# Target density of ZrHfO4 (P-4m2): search over biaxial strain in the (001) plane

At which biaxial strain in the (001) plane does the density of ZrHfO4 (P-4m2) reach 7.92 g/cm³, within 0.02 g/cm³? Calculations with PBE in Quantum ESPRESSO 7.5 answer this. Runs are possible only at the following settings: 0, +1.2, +2.4 and +3.6 %.

At 0 % the result is 8.07 g/cm³.
So far the result is too high, and because stretching a crystal usually lowers its density, the search moves to +2.4 %: 7.77 g/cm³.
By a straight line through the last two runs, the target lies near +1.2 %. At +1.2 %, the nearest available setting, the result is 7.92 g/cm³.
The result is within the tolerance, and the search stops.

For reference, the complete sequence of runs is tabulated below.

| strain (%) | density (g/cm³) |
|---|---|
| 0 | 8.07 |
| 2.4 | 7.77 |
| 1.2 | 7.92 |